**Picking a crystal by its band gap among crystals of space group Cm**

Out of 13 crystals of space group Cm, we want the one with a band gap of 0.49 eV, within 0.04 eV. Candidates are calculated in turn with PBE, using VASP 6.6.1.

For all candidates the mean atomic mass is known in advance:

| candidate | mean atomic mass (u) |
|---|---|
| MgZn5O6 | 37 |
| NbW2Si5Ge | 75 |
| MgZn6CdO8 | 41 |
| Sn5SbAs6 | 97 |
| Si2Sn2SO7 | 36 |
| Zn2CdSe2S | 72 |
| Co2CuRu | 71 |
| MgSnO3 | 38 |
| Ga3In2P5 | 59 |
| Zn2Hg3Te4Se | 132 |
| In4BP5 | 62 |
| Zn3Be2Te3S2 | 66 |
| Ge3Sn8C3 | 86 |

For crystals of space group Cm, earlier results point to a pattern: when the mean atomic mass is higher, the band gap is mostly smaller. We choose candidates with that in mind. We start with Co2CuRu: 0.00 eV. The result falls short, so we pick MgZn6CdO8, whose mean atomic mass is lower at 41 u. We get 0.77 eV. From the last two results, a straight line gives a mean atomic mass of about 52 u. Closest among the rest is Ga3In2P5 at 59 u, which gives 0.94 eV. Against the rule of thumb, Ga3In2P5 landed further from the target. The mean atomic mass clearly is not the whole story, so we keep going. Since that is too high, we choose Zn3Be2Te3S2, with a higher mean atomic mass of 66 u, and obtain 0.49 eV. That matches the target 0.49 eV within the tolerance, so this is the crystal we wanted.